For ZrHf (WC type), we search for the biaxial strain in the (0001) plane that gives a minimum optical phonon frequency of 72 cm⁻¹, within 1 cm⁻¹, using SevenNet-l3i5 as implemented in SevenNet. We compute this quantity only at 0, +1, +2 and +3 %.

A first calculation at 0 % gives 64 cm⁻¹.

Because the first run sits at an extreme setting and its value falls short of the target, every remaining candidate lies on one side. The next run uses +2 % and yields 72 cm⁻¹.

This run satisfies the tolerance and completes the search.